**Dependence of the in-plane stress of SiC (P3m1) on biaxial strain in the (10-10) plane**

A target in-plane stress of −4.15 GPa, with a tolerance of 0.80 GPa, is set for SiC (P3m1). The required biaxial strain in the (10-10) plane is located by calculations with PET-OMat-S in UPET 0.3.1. Calculations can be carried out at -1.5, -0.75, +0.75 and +1.5 % and at no other settings.

The initial calculation is performed at +0.75 % and yields 3.82 GPa.

Because more stretching needs more tensile stress, and the value so far is too high, the search was moved to −1.5 %. A value of −8.48 GPa was found.

A straight line through the last two runs reaches the target at about −0.71 %. The nearest available setting, −0.75 %, gives −4.16 GPa.

This lies within the tolerance of the target, and the search is stopped here.